We want to find the biaxial strain in the (001) plane at which BaNaZrBiO6 (F-43m) has a band gap of 2.617 eV, allowing 0.040 eV either way. Each run is a calculation with HSE06@PBE in GPAW. The geometry of each crystal comes from an earlier relaxation with PBE, a separate method. Runs are available at -2.4, -1.2, 0, +1.2 and +2.4 % and at no other settings.

The first run, at 0 %, gives 2.859 eV.

The value is above the target, but a single run does not show the direction. A second run at +1.2 % gives 2.632 eV. That result is close enough to 2.617 eV, and we can stop.